## Selecting a crystal with a target longitudinal speed of sound from crystals that contain rubidium

To identify a crystal with a longitudinal speed of sound of 2.43 km/s (tolerance 0.06 km/s) among 13 crystals that contain rubidium, PET-OMAD-S calculations were run in UPET for one candidate at a time.

Values of the volume per atom from earlier calculations are given for all candidates in the table that follows.

| candidate | volume per atom (Å³) |
|---|---|
| CsRb3Br4 (Pm-3m) | 41.92 |
| RbF (rock salt) | 22.10 |
| Rb2PtCl4 (P4/mmm) | 31.64 |
| CsRb3I4 (Pm-3m) | 50.51 |
| Rb3AgCl4 (Pm-3m) | 30.90 |
| Rb3KI4 (Pm-3m) | 47.27 |
| CsRb3F4 (Pm-3m) | 23.30 |
| RbKH2 (P4/mmm) | 24.17 |
| CsRbI2 (P4/mmm) | 52.35 |
| Cs3RbI4 (Pm-3m) | 54.00 |
| RbAg2I3 (Cmcm) | 37.33 |
| CsRb2Cl3 (P-3m1) | 30.90 |
| RbKW2O6 (Fm-3m) | 12.24 |

Earlier results for crystals that contain rubidium had shown a tendency for those with a larger volume per atom to have a lower longitudinal speed of sound, and the search made use of this.

A first calculation for Rb3AgCl4 yielded a longitudinal speed of sound of 3.08 km/s. As the last result was too high, the search moved to a larger volume per atom and took RbAg2I3 (37.33 Å³), giving 1.96 km/s. According to a linear estimate, the target corresponded to a volume per atom of about 34.63 Å³. The next candidate was Rb2PtCl4 (31.64 Å³), which gave 2.41 km/s. This matched the target of 2.43 km/s within the tolerance, so this crystal was the one being looked for.